The question is which of 13 crystals of space group Amm2 has a maximum zone-centre phonon frequency without LO shift of 665 cm⁻¹, within 30 cm⁻¹. The maximum zone-centre phonon frequency without LO shift is calculated with SevenNet-l3i5 in SevenNet 0.13.0, one candidate at a time.

Already known for every crystal is the mean atomic mass, given in the table below.

\begin{tabular}{lr}
\hline
candidate & mean atomic mass (u) \\
\hline
Co4NiRu3 & 74.7 \\
Ca2ZrSnO6 & 38.6 \\
ZrHf3N2 & 109.1 \\
Na3Ta2NbB2O12 & 36.9 \\
HfTiSi4 & 56.4 \\
BaZr2SnO6 & 53.4 \\
Fe2WB3 & 54.7 \\
Ta2MoCN2 & 83.0 \\
Ca2TiPbO6 & 43.1 \\
Zr2HfRuN2 & 81.7 \\
Ta2NbTl3B2O12 & 64.1 \\
Ni3Pt2RuSi3 & 83.5 \\
TiIrSi4 & 58.7 \\
\hline
\end{tabular}

Going by earlier results for crystals of space group Amm2, those with a higher mean atomic mass mostly have a lower maximum zone-centre phonon frequency without LO shift. This guides which one to try.

Starting with TiIrSi4, the result is 400 cm⁻¹.

To bring the value up, Ca2TiPbO6 is next, as its mean atomic mass is lower (43.1 u). The result is 740 cm⁻¹.

From a linear estimate, the target should be near a mean atomic mass of 46.5 u. Among the remaining crystals, BaZr2SnO6 (53.4 u) is closest and gives 668 cm⁻¹.

This crystal matches 665 cm⁻¹ within tolerance, which ends the search.